Which of 10 crystals of space group R3m that contain nitrogen has a maximum zone-centre phonon frequency without LO shift of 447 cm⁻¹, within 10 cm⁻¹? We calculate the maximum zone-centre phonon frequency without LO shift one candidate at a time with LDA in the unnamed plane-wave code.

The mean atomic mass of each candidate is already known:

| candidate | mean atomic mass (u) |
|---|---|
| Y3GaInN5 | 52.13 |
| MgSnN2 | 42.76 |
| ZrMoSiN | 57.32 |
| MgSiN2 | 20.10 |
| ZrRuSiN | 58.60 |
| MgGeN2 | 31.24 |
| ZrTaSiN | 78.57 |
| ZrWSiN | 79.29 |
| ZrNbSiN | 56.56 |
| ZrVSiN | 46.06 |

For crystals of space group R3m that contain nitrogen, those with a higher mean atomic mass mostly have a lower maximum zone-centre phonon frequency without LO shift. We use this to choose the next candidate.

First candidate: MgSnN2, with 681 cm⁻¹. Above target. ZrRuSiN has a higher mean atomic mass, 58.60 u, and gives 451 cm⁻¹. This crystal fits, and the search is done after two runs.